At which strain along [0001] under uniaxial stress does the volume per atom of InAlN2 (P3m1) reach 13.00 Å³, within 0.01 Å³? PBEsol calculations in VASP answer this. The entries for this crystal cover -1.5, -0.75, 0, +0.75 and +1.5 % and no other settings.

Starting at -0.75 %, the run gives 12.86 Å³. So far the value is too low. It is known that stretching a crystal usually gives it more volume. Accordingly 0 % is tried next and yields 12.90 Å³. Drawing a straight line through the last two runs puts the target near +1.87 %. The closest available setting is +1.5 %, which gives 13.00 Å³. With this run the target of 13.00 Å³ is reached within the tolerance, after three runs in all.